Which of 9 crystals that contain nitrogen has a net spin moment per atom of 1.683 μB, within 0.060 μB? We calculate the net spin moment per atom for one candidate at a time, with AM05 in VASP. The structures used here come from an earlier relaxation with PBE.

The table shows the density of states near the Fermi level for each candidate. These values come from earlier calculations.

| candidate | structure | DOS within 0.2 eV of the Fermi level (states/eV per atom) |
|---|---|---|
| Fe4N | P-43m | 1.30 |
| Co3N | P6_322 | 1.25 |
| ZrTi3CrN5 | I4mm | 0.39 |
| Fe3N | P6_322 | 0.80 |
| TiIn3N4 | Pm-3m | 0.33 |
| TiNbCN | P3m1 | 0.76 |
| RbAlCuN2 | P-4m2 | 0.56 |
| ZrHfCrN3 | I4mm | 0.34 |
| ZrTiCrN3 | I4mm | 0.40 |

We choose the next candidate with a rule from earlier results. For crystals that contain nitrogen, the net spin moment per atom is mostly larger when the density of states near the Fermi level is higher. The search begins with ZrHfCrN3, which gives 0.439 μB. This lies below the target. So we move to a higher density of states near the Fermi level. Co3N has 1.25 states/eV per atom and gives 0.716 μB. This is too low. So we pick a crystal with a higher density of states near the Fermi level: Fe4N, with 1.30 states/eV per atom. It gives 1.722 μB. With this crystal the search is complete.